The aim is to identify, among 8 crystals of space group P-4m2, a crystal whose effective electron mass is 0.21 mₑ to within 0.03 mₑ. Candidates are calculated one after another with r2SCAN using GPAW 26.7.0.

For reference, the minimum direct gaps of the candidates, taken from earlier calculations, are as follows.

| candidate | minimum direct gap (eV) |
|---|---|
| CsKMgTe2 | 2.012 |
| Y3AgAs2Te2 | 1.560 |
| LiInSe2 | 1.692 |
| CsKMgS2 | 2.728 |
| Hf4Ti2SiGeO16 | 4.313 |
| CsKMgSe2 | 2.275 |
| NaHfCuN2 | 1.115 |
| InBN2 | 1.137 |

The choice of candidate is guided by earlier results for crystals of space group P-4m2: where the minimum direct gap is larger, the effective electron mass is mostly larger as well. For CsKMgTe2, the first crystal calculated, the effective electron mass is 0.27 mₑ. To bring the result down, a crystal with a smaller minimum direct gap is chosen, namely LiInSe2 at 1.692 eV, and it yields 0.19 mₑ. With this result the target of 0.21 mₑ is met within the tolerance, and this crystal is therefore the answer.